Consider NaCuO2 (C2/m). Calculations with PBE in Quantum ESPRESSO are used to find the share of O replaced by F at which its lattice parameter b equals 2.77 Å, to within 0.01 Å. Only the settings 0, 8.33, 16.67 and 25 % are open to calculation, so the search proceeds over this list alone.

Our first run is made at 8.33 %, and it gives 2.80 Å.
We are above the target and do not yet know the direction to move in, so we calculate at 25 % as well and get 2.84 Å.
We went the wrong way, so we now calculate at 0 %, on the opposite side, and get 2.77 Å.
That is close enough to 2.77 Å to meet the tolerance, and the search is therefore finished.